At which pressure does the lattice parameter b of BaCaTi2O6 (Pm) come to 5.496 Å, within 0.007 Å? Calculations with PW91 in SIESTA 5.4.2 are used to answer this. The available settings were limited to 0, 4, 8 and 12 GPa.

With the setting at 0 GPa, the first result is 5.640 Å.

With the value too high, the choice of the next setting follows from the fact that pressure usually shortens the lattice parameters. It is 4 GPa, with a result of 5.580 Å.

Drawing a straight line through the last two results puts the target at about 9.6 GPa. Of the available settings, 8 GPa is nearest, and it gives 5.533 Å.

The last two runs, joined by a straight line, point to about 11.1 GPa. The run is made at 12 GPa, the nearest available setting, with a result of 5.494 Å.

That result lies close enough to 5.496 Å, so no further run is needed.